The task is to find the pressure at which Ga4As3P (P3m1) has a minimum direct gap of 1.34 eV, within 0.02 eV. I use HSE06@PBE calculations in GPAW 26.7.0 for it. The structures come from an earlier relaxation with PBE, not with the method used here. The available runs cover 0, 1.5, 3, 4.5 and 6 GPa, with nothing in between.

My first run is at 3 GPa. It gives 1.43 eV. That is too high, and one run does not tell me which way to go, so I make a second run at 4.5 GPa. It gives 1.49 eV. Wrong direction, so 0 GPa, on the other side, is next. It gives 1.18 eV. The results at 0 GPa and 3 GPa lie on either side of the target, so 1.5 GPa is next. It gives 1.33 eV. That is within the tolerance, and the search stops here. By interpolation between the runs, the value would be exactly 1.34 eV at about 1.65 GPa.